Which of 11 crystals that contain hydrogen has a density of 2.3 g/cm³, within 0.2 g/cm³? The density is calculated with r2SCAN in VASP, one candidate at a time. The table lists the known mean atomic mass of every candidate.

| candidate | mean atomic mass (u) |
|---|---|
| SrAl2H2 (P-3m1) | 28.7 |
| Ti4H3 (P-42m) | 27.8 |
| SrPbH4 (F-43m) | 49.8 |
| PbHNO4 (P1) | 40.9 |
| CsH (P6_3/mmc) | 67.0 |
| Sb2H (R-3m) | 81.5 |
| LuH3 (Fm-3m) | 44.5 |
| NaH (I4/mmm) | 12.0 |
| KHF2 (I4/mcm) | 19.5 |
| NaHF2 (R-3m) | 15.5 |
| HBr (I4/mmm) | 40.5 |

Earlier results for crystals that contain hydrogen show that those with a higher mean atomic mass mostly have a higher density. This guides the choice.

First comes CsH, which gives 2.8 g/cm³.

The value is too high, so SrPbH4 is tried next for its lower mean atomic mass of 49.8 u. It gives 6.0 g/cm³.

Moving to SrPbH4 took the result away from the target, so the mean atomic mass is only a rough guide. The search goes on. Since the value is too high, we move to NaHF2, which has a lower mean atomic mass (15.5 u). The result is 2.2 g/cm³.

This crystal is the one looked for, found after three runs.